Adjusting strain along [0001] under uniaxial stress to set the mean nearest-neighbour distance of Sc5GaN6 (P-6m2)

This search determines the strain along [0001] under uniaxial stress that brings the mean nearest-neighbour distance of Sc5GaN6 (P-6m2) to 2.1428 Å, within 0.0010 Å. Calculations use PET-OMat-S and are performed in UPET. Runs are available only at the following settings: -1.5, 0, +1.5 and +3 %.

At +1.5 %, the calculated value is 2.1254 Å. Result too low. To establish the direction, the next run is at -1.5 %: 2.1426 Å. This is within the tolerance, and the search ends.